### Setting the net spin moment per atom of MnFe5Se6 (P-3m1) by varying the biaxial strain in the (0001) plane

For MnFe5Se6 (P-3m1), we look for the biaxial strain in the (0001) plane that brings the net spin moment per atom to 0.191 μB, within 0.002 μB. The runs are done with LDA in the unnamed code. Runs can only be done at -1.2, 0, +1.2 and +2.4 %. Nothing in between is available.

At 0 %, the first calculation yields 0.197 μB.

The value is above the target. To find the direction, a second run is made at +2.4 %, giving 0.494 μB.

The value moved away from the target. Turning to the other side, at -1.2 %, gives 0.191 μB.

The target of 0.191 μB is met within the tolerance, and the search finishes after three runs.